We search 12 crystals that contain silver for an elastic constant C12 of 80.02 GPa, allowing 4.00 GPa. One candidate at a time is calculated with PBEsol in VASP.

Previous calculations supply the formation energy for all candidates. They are collected in the following table.

| candidate | formation energy (eV/atom) |
|---|---|
| Na3AgO (Pm-3m) | −0.6302 |
| LiAgGeN2 (P-4m2) | 0.1062 |
| AlCoAg (I4mm) | −0.1033 |
| Na3Ag3I2O2 (P-4m2) | −0.7724 |
| InAgI2 (I4/mcm) | −0.4561 |
| Li7AgO4 (R-3m) | −1.4268 |
| TiAlAg (I4mm) | −0.2379 |
| Al2AgAsSe2 (I-4m2) | −0.5032 |
| Ag4Cl3F (P4/mmm) | −0.5277 |
| Ag2AuPd (P-6m2) | −0.0421 |
| Al3GaAg4O8 (R-3m) | −1.8735 |
| AgAuSn (I4/mmm) | −0.1329 |

Guide for the search: in earlier results for crystals that contain silver, a higher formation energy mostly came with a higher elastic constant C12. We start with AgAuSn and obtain 94.46 GPa. Too high, so we move to a lower formation energy. For TiAlAg, with −0.2379 eV/atom, the result is 78.98 GPa. This is the crystal sought. It was found after two runs.